We want the biaxial strain in the (001) plane at which Ge4TeSe2S (Pm) has an effective hole mass of 0.74 mₑ. A tolerance of 0.02 mₑ is allowed. The runs use r2SCAN in VASP. The atomic positions and cells were first relaxed with rev-vdW-DF2. The setting is limited to a fixed set. It can take -2, -1, 0, +1 and +2 %, and nothing in between.

The search begins at 0 %, where the value is 0.50 mₑ. Too low. With one point the direction is unclear. A second run at +1 % gives 0.60 mₑ. From the last two runs, a linear estimate gives about +2.4 %. The closest setting we can use is +2 %. This gives 0.74 mₑ. This is within the tolerance. The search ends after three runs.